Here the search runs over 8 crystals of space group P3m1 that contain nitrogen, seeking a formation energy of -0.1251 eV/atom within 0.0300 eV/atom. We compute one candidate at a time, with PBE+D3 in CP2K. We already have the volume per atom for each candidate from previous calculations:

| candidate | volume per atom (Å³) |
|---|---|
| GaBPN | 11.9 |
| AlGaPN | 15.8 |
| AlIn2AsN2 | 17.5 |
| AlBPN | 11.4 |
| InBPN | 14.0 |
| Al2In4Sb3N3 | 22.9 |
| GaAlN2 | 11.1 |
| AlIn3As3N | 24.0 |

We choose with a rule drawn from earlier results for crystals of space group P3m1 that contain nitrogen: a larger volume per atom mostly means a higher formation energy.

The search begins with AlBPN, which gives -0.8345 eV/atom. The result lies below the target. We therefore move to Al2In4Sb3N3, with a larger volume per atom of 22.9 Å³, and obtain 0.1546 eV/atom. To bring the value down, we pick AlGaPN, whose volume per atom of 15.8 Å³ is smaller. This yields -0.4375 eV/atom. The value is below the target, so we turn to a crystal with a larger volume per atom. For AlIn2AsN2, at 17.5 Å³, the result is -0.2682 eV/atom. It is worth recording where this search finishes. The bounds on the volume per atom are 17.5 Å³ and 22.9 Å³, fixed by the results so far and by the guiding rule, and no untried crystal falls between them. The best we managed was -0.2682 eV/atom, for AlIn2AsN2, after four runs in total.